## Screening crystals of three elements by minimum direct gap

Using the unnamed code with PBEsol, we calculate the minimum direct gap of 8 crystals of three elements, one at a time, looking for a value of 1.84 eV within 0.06 eV.

The table below lists the formation energy of every candidate, taken from earlier calculations.

| candidate | structure | formation energy (eV/atom) |
|---|---|---|
| Ce3SnO8 | C2/m | -2.95 |
| Sc3AlN4 | P-6m2 | -1.71 |
| InAlN2 | I-42d | -0.71 |
| Ga3AsN2 | Cmc2_1 | -0.34 |
| MgSiAs2 | I-42d | -0.29 |
| Lu2SnTe | I-42d | -0.33 |
| ThGeO4 | I4_1/a | -2.84 |
| GaAgTe2 | I-42d | -0.23 |

To guide the choice, we rely on earlier results for crystals of three elements: where the formation energy is higher, the minimum direct gap is mostly smaller.

We start with Ga3AsN2. Its minimum direct gap is calculated to be 1.28 eV.

Since the value is too low, we try InAlN2, whose formation energy is lower at -0.71 eV/atom. The result is 1.37 eV.

A straight line through the last two results puts the target at a formation energy of about -2.64 eV/atom. Of the remaining candidates, ThGeO4 comes nearest (-2.84 eV/atom), and it gives 4.08 eV.

Too high. A higher formation energy should help, so Sc3AlN4 is next, with a formation energy of -1.71 eV/atom. It gives 1.61 eV.

After four runs, the search stops without a match. Judging by the results so far and the rule that guided the search, the crystal we want should have a formation energy between -2.84 eV/atom and -1.71 eV/atom, but none of the untried candidates falls in that range. The closest result was that of Sc3AlN4, at 1.61 eV.